Our question is this: which biaxial strain in the (001) plane brings the mean nearest-neighbour distance of MgHgS2 (P-4m2) to 2.4637 Å, to within 0.0009 Å? To find out, we run calculations with PBEsol in VASP 6.6.1. One practical point before we go on: calculations can be done only at -2, -1, 0, +1 and +2 %.

We start at +1 % and get 2.4762 Å. Our result is too high, so we need to move the setting. We know that stretching a crystal usually moves its atoms apart. That points us to -1 %, which gives 2.4676 Å. A linear estimate based on the last two runs points to about -1.9 %. At -2 %, the nearest available setting, the result is 2.4633 Å. Good, that lies within the tolerance of the target value. The search ends here.